# Determination of the share of Si replaced by As that gives WSi2 (I4/mmm) a prescribed distance to the site's neighbours

For WSi2 (I4/mmm), the share of Si replaced by As is sought at which the distance to the site's neighbours equals 2.669 Å, within 0.002 Å. Calculations with PBE, carried out in VASP, provide the answer. Only the settings 0, 5.56, 10 and 25 % are accessible to calculation.

Starting at 10 %, one obtains 2.679 Å. Being too high, this value calls for a second run, since the direction of change cannot be inferred from one result. At 25 % the value is 2.680 Å. As the previous change moved the result away from the target, the search turns to the other side, to 0 %. The value there is 2.632 Å.

Since the results at 0 % and 10 % lie on either side of the target, a setting between them, 5.56 %, is chosen next. The value obtained is 2.668 Å. The deviation from the target is within the tolerance, and the search ends here. Interpolated between the runs, the exact target of 2.669 Å lies at approximately 5.96 %.

The table below records each run in the sequence in which it was performed.

```
share replaced (%),mean distance to neighbours (Å)
10,2.679
25,2.680
0,2.632
5.56,2.668
```